The task is to find the strain along [100] under uniaxial stress at which Si3Ge2SnN8 (C2/m) has a density of 5.63 g/cm³. A result within 0.01 g/cm³ counts. We use PBEsol in the unnamed plane-wave code. We can only run the calculation at a fixed set of settings. These are 0, +1.2, +2.4 and +3.6 %.

The first run is at 0 %. It gives 5.66 g/cm³. So far the value is too high. Since stretching a crystal usually lowers its density, the search moves to +1.2 %. That run gives 5.62 g/cm³.

That is within the tolerance, so the search ends. We can go one step further on paper. Interpolating between runs, 5.63 g/cm³ exactly would come at about +0.90 %.